Calculations with PBE in VASP 6.6.1, done one candidate at a time, are used to find which of 10 crystals of three elements has an elastic constant C44 of 42.6 GPa within 3.0 GPa.

Known values of the mean nearest-neighbour distance from earlier calculations are collected for all candidates here.

```
candidate         structure  mean nearest-neighbour distance (Å)
In4P3N                P-43m                               2.3805
NaMgSb               P4/nmm                               3.0102
Ga2HgTe4                I-4                               2.7038
Al2BAs3                P3m1                               2.2866
Al2PtRh              P4/mmm                               2.6318
TiInO3     cubic perovskite                               2.1218
LiZn2Ru             Heusler                               2.6091
K4SnS4                P-43m                               2.7933
VAlC2                  P3m1                               1.9387
HfWC                   P3m1                               2.1907
```

Within crystals of three elements, earlier results link a larger mean nearest-neighbour distance to a lower elastic constant C44 in most cases, which guides the choice of candidates.

For K4SnS4, the first candidate, the calculation gives 6.8 GPa. With the result too low, In4P3N is chosen for its smaller mean nearest-neighbour distance of 2.3805 Å. It returns 42.3 GPa. This is the crystal the search was looking for, found after two runs.